### Searching crystals that contain indium for a target band gap

Which of 10 crystals that contain indium has a band gap of 1.809 eV, within 0.070 eV? The band gap is calculated for one candidate at a time. The calculations use LDA in VASP. Before these calculations, the structures were relaxed. The method for that step was PBE.

For each candidate, the mean atomic mass is known in advance. It is shown below.

```
candidate,structure,mean atomic mass (u)
ScGaInN3,C2/m,45
Al3In2BN6,Cm,34
In5BN6,Pmm2,56
Li2GaInSe4,Pm,64
Al2GaInO6,P-6m2,33
GaInSiGeO7,P1,36
InCu2,P6_3/mmc,81
Rb2InAuI6,P4/mmm,124
Y3Sc2InN6,P3m1,46
Y6GaInN8,C2/m,52
```

For crystals that contain indium, earlier results link two properties. When the mean atomic mass is higher, the band gap is mostly smaller. The search follows this trend. The search begins with GaInSiGeO7. The band gap is 2.446 eV. The value is too high. The next crystal, In5BN6, has a higher mean atomic mass: 56 u. It gives 0.000 eV. A linear estimate points to a mean atomic mass of roughly 41 u. Of the remaining crystals, ScGaInN3 is closest, with 45 u. The calculation gives 1.748 eV. The search ends here. This crystal is the one sought.